Which of 11 crystals of space group R3m has a minimum direct gap of 6.012 eV, within 0.200 eV? Runs with HSE06@PBE in GPAW 26.7.0 test one candidate at a time. Before these calculations, the structures had been relaxed with PBEsol.

The table gives the known mean atomic mass of each candidate.

\begin{tabular}{lr}
\hline
candidate & mean atomic mass (u) \\
\hline
MgHgS2 & 72.25 \\
KClO3 & 24.51 \\
ZrSnO3 & 51.59 \\
MgCdS2 & 50.21 \\
RbClO3 & 33.78 \\
Si3SnO8 & 27.58 \\
Cd2PI & 95.67 \\
ZnBeTeSe & 70.24 \\
MgZnS2 & 38.45 \\
CsLiTa2O6 & 59.77 \\
BaSrZr2O6 & 50.34 \\
\hline
\end{tabular}

Among crystals of space group R3m, a higher mean atomic mass mostly goes with a smaller minimum direct gap, according to earlier results. We use this to choose the next candidate.

Run 1 is for ZnBeTeSe. It gives 2.326 eV. The last result is too low, so the search moves to a lower mean atomic mass. RbClO3 (33.78 u) gives 6.781 eV. A straight line through the last two results puts the target at a mean atomic mass of about 40.07 u. Closest among those left is MgZnS2 (38.45 u), which gives 3.611 eV. Status after three runs: no crystal found. The wanted mean atomic mass lies between 33.78 u and 38.45 u, according to the data and the search rule. No candidate left to try has a mean atomic mass in this window. The closest result came from RbClO3 (6.781 eV).